We want to know the biaxial strain in the (001) plane for which the density of InP (zinc blende) comes to 4.834 g/cm³ within 0.010 g/cm³. Calculations with SevenNet-0, carried out in SevenNet, will tell us. For this task, the runs have been set up at -4.5, -3, -1.5 and 0 % and at no other settings.

The first calculation, at 0 %, yields 4.580 g/cm³. Our current result is too low, and we know that stretching a crystal usually lowers its density. This tells us which side of the range to search, and the next run, with -1.5 %, gives 4.663 g/cm³.

A straight line through the last two runs reaches the target at about -4.6 %. The nearest available setting is -4.5 %, and it gives 4.830 g/cm³. That is close enough to the target of 4.834 g/cm³, and the search stops after three runs.